The task is to locate the pressure at which GaAs (wurtzite) reaches a volume per atom of 22.26 Å³, with a tolerance of 0.09 Å³. Calculations were done with PBE in the unnamed code. Runs are available only at 0, 1.5, 3, 4.5 and 6 GPa.

The first run, at 3 GPa, gives 22.66 Å³.

Current result: too high. It is known that pressure lowers the volume per atom. That points to 4.5 GPa, which gives 22.23 Å³. Since this is within tolerance, the search ends after two runs.